Search among crystals of space group Pm by band gap

Which of 13 crystals of space group Pm has a band gap of 2.514 eV, within 0.100 eV? The band gap is calculated for one candidate at a time with mBJ in VASP 6.6.1. Structural relaxation preceded the calculations and was done with PBEsol.

The following table lists the known mean atomic mass of every candidate.

| candidate | mean atomic mass (u) |
|---|---|
| Al5InSb6 | 81.69 |
| ZnSnSe2 | 85.51 |
| AlGaIn2N4 | 47.80 |
| ScAlB2N4 | 18.70 |
| MgZnO2 | 30.42 |
| ScAl2InN4 | 33.72 |
| ZnSnO2 | 54.02 |
| YScAl2N4 | 30.48 |
| KInH2S2 | 36.68 |
| ZnSnS2 | 62.05 |
| GaIn3As2P2 | 78.25 |
| SiGe3Sn2N8 | 42.53 |
| GeSn5N8 | 55.59 |

For crystals of space group Pm, earlier results point to a trend: a higher mean atomic mass mostly comes with a smaller band gap. The choice of candidates follows it.

For YScAl2N4, the first candidate, the result is 3.564 eV. Too high. Moving to a higher mean atomic mass, the next choice is ZnSnO2 (54.02 u), which yields 1.593 eV. According to a straight line through the last two results, the target corresponds to a mean atomic mass near 43.02 u. SiGe3Sn2N8, whose mean atomic mass of 42.53 u is closest among those left, yields 2.569 eV. Since the result falls within the tolerance of the target, this crystal is the answer and the search ends.